Goal: a transverse strain of 0.28 % for YAl2GaN4 (C2/m), within 0.02 %, by choosing the strain along [100] under uniaxial stress. Method: r2SCAN, run in VASP. Only the settings -1, -0.5, +0.5 and +1 % are open to us.

First run: at +0.5 %, the result is −0.11 %. So far the value is too low. We know that a crystal that is stretched in one direction usually shrinks across it. The search therefore moves to −1 %. The result is 0.27 %. This falls within the tolerance. No further runs are needed.